# Tuning the change in volume per atom of Al2Cd4AgIr (R3m) by pressure

For Al2Cd4AgIr (R3m), the pressure is adjusted until the calculated change in volume per atom lies within 0.8 % of -22.7 %. All runs use PET-OMat-S in UPET. Only the settings 5, 10, 15 and 20 GPa can be computed.

Starting at 15 GPa, the result is -20.6 %. Too high. With one point the direction is undetermined, so the next run is at 10 GPa: -11.5 %. The last step went the wrong way, so the next run is at 20 GPa, on the other side. It gives -22.9 %. The tolerance is met, and no further runs are needed. The search took three runs.

All runs described above are listed below in the order in which they were made.

```
pressure (GPa)  change in volume (%)
15                             -20.6
10                             -11.5
20                             -22.9
```